At what strain along [0001] under uniaxial stress does the mean nearest-neighbour distance of Sc4AlGeC2 (P-6m2) reach 2.456 Å, to within 0.002 Å? In this example we answer that question with PET-OMat-S calculations in UPET 0.3.1. Only the following settings are available for the runs: -3, -1.5, 0, +1.5 and +3 %.

At 0 %, the first run comes out at 2.476 Å. With the value currently too high, we can use the fact that stretching a crystal usually moves its atoms apart. This points us to -1.5 %, which gives 2.467 Å. If we draw a straight line through the last two results, it meets the target at roughly -3.3 %. We therefore run at -3 %, the closest available setting, and get 2.457 Å. The result is close enough to the target value of 2.456 Å, so no further runs are needed.

To sum up, the following table gathers the runs described so far, listed in the order in which they were done.

| strain (%) | mean nearest-neighbour distance (Å) |
|---|---|
| 0 | 2.476 |
| -1.5 | 2.467 |
| -3 | 2.457 |